For BaTiO3 (P4mm), the biaxial strain in the (001) plane giving a minimum direct gap of 2.41 eV, within 0.01 eV, is located through PBEsol+U calculations in Quantum ESPRESSO 7.5. Permitted settings for the runs are -1, -0.5, 0 and +0.5 %. Intermediate values are not available.

The search begins at -0.5 %, with a result of 2.35 eV.

Below target, direction unknown. Next run at -1 %: 2.41 eV. This is close enough to 2.41 eV. The search is complete.